**MgTiO3 (R-3): finding the pressure that gives the wanted volume per atom**

Here we look for a pressure that brings the volume per atom of MgTiO3 (R-3) to 9.72 Å³. The tolerance is 0.02 Å³. The runs use PBEsol in VASP. Pick from 0, 3, 6 and 9 GPa. Those are the only settings we can run.

The first try is at 0 GPa, and it gives 10.20 Å³. The last value was too high. Since pressure lowers the volume per atom, the right move is toward 3 GPa. The result there is 10.03 Å³. Using a straight line through the last two runs, we expect the target near 8.5 GPa. The closest setting is 9 GPa, and it gives 9.73 Å³. That is within the tolerance, so the search stops here.